For Zn4HgS5 (R3m), we search for the strain along [1-100] under uniaxial stress that brings the transverse strain to -0.23 %, accepting any result within 0.03 %. All runs use MACE-MPA-0 in MACE 0.3.16. Runs are available at -1, -0.5, +0.5 and +1 % and at no other settings.

The first run, at -1 %, gives 0.31 %. The value obtained so far is too high. Since a crystal that is stretched in one direction usually shrinks across it, the next run uses +0.5 %, which gives -0.15 %.

The last step went the right way but not far enough, so the next run is at +1 %, further on. It gives -0.30 %. The target of -0.23 % is bracketed by the results of the adjacent settings +0.5 % and +1 %, and neither result lies within the tolerance. This ends the search without a match. The best available is +1 %, with -0.30 %, while a straight line between the two results gives about +0.77 % as the setting that would reach the target.